The question addressed is at which isotropic strain the volume per atom of WC (P-6m2) reaches 9.76 Å³, within 0.06 Å³. This is answered by PBE calculations in the unnamed code. Only the settings -3, -2.5, -1.5, -0.5, 0, +0.5, +1, +1.5, +2, +2.5 and +3 % are available for the runs.

A first run was made at +1.5 %, giving 11.01 Å³. With the value so far being too high, the search is moved towards -0.5 %, because a stretched lattice has more volume per atom. This run gives 10.37 Å³. According to a straight line through the last two points, the target lies at about -2.41 %. A run at the nearest setting, -2.5 %, yielded 9.76 Å³. The value is accepted, since it falls within the tolerance of the target. The search ends after three runs.